# A crystal with the wanted density among crystals that contain phosphorus

To find a density of 4.498 g/cm³ within 0.100 g/cm³ among 14 crystals that contain phosphorus, we calculated the candidates one at a time with rSCAN in GPAW 26.7.0.

The table below gives the known mean atomic mass of each candidate.

| candidate | mean atomic mass (u) |
|---|---|
| Al2AsP (R3m) | 40.0 |
| In2AsP (R3m) | 83.9 |
| Ga3AsP2 (P3m1) | 57.7 |
| LiBeP (P4/nmm) | 15.6 |
| GaAlP2 (P3m1) | 39.7 |
| Ga6SbAs2P3 (P3m1) | 65.2 |
| In2AsP (P3m1) | 83.9 |
| Al3AsP2 (P3m1) | 36.3 |
| Ga2AsP (R3m) | 61.3 |
| AgPO3 (R3m) | 37.4 |
| Li3P (Fm-3m) | 12.9 |
| AlGa3P4 (P-43m) | 45.0 |
| AlSbP2 (P3m1) | 52.7 |
| Ba2Cu2AsP (P-6m2) | 84.6 |

Since earlier results for crystals that contain phosphorus show a higher mean atomic mass mostly going with a higher density, the search follows that pattern when choosing candidates. We start with In2AsP (P3m1), which gives 5.173 g/cm³. Since that is too high, we pick Ga6SbAs2P3, whose mean atomic mass is lower at 65.2 u. Its result is 4.795 g/cm³. From the last two results, a straight line suggests a mean atomic mass of roughly 50.5 u. We try AlSbP2 (52.7 u), the nearest remaining, and get 3.300 g/cm³. A straight line through the last two results puts the target at a mean atomic mass of about 62.7 u. Of the crystals left, Ga2AsP comes nearest (61.3 u) and gives 4.694 g/cm³. The last two results, joined by a straight line, point to a mean atomic mass near 60.1 u. Of the remaining crystals, Ga3AsP2 fits best (57.7 u). Its result is 4.496 g/cm³. So this is the crystal we were looking for.